## Protocol: the pressure needed for a target change in volume per atom of FeS2 (Pa-3)

Aim: the pressure that brings the change in volume per atom of FeS2 (Pa-3) to -2.380 %, within 0.300 %. Method: PBEsol in GPAW. I can run the calculations only at the following settings: 5, 10, 15 and 20 GPa.

Run 1 is at 15 GPa. It gives -6.734 %. Too low so far. Since a single point does not tell me the direction, I run at 20 GPa as well and obtain -8.502 %. The linear estimate from the last two runs is about 2.7 GPa. The closest setting is 5 GPa. It gives -2.545 %. The result lies within the tolerance. I end the search after three runs.

Below, the runs described in this protocol are given in the order in which I made them.

| pressure (GPa) | change in volume (%) |
|---|---|
| 15 | -6.734 |
| 20 | -8.502 |
| 5 | -2.545 |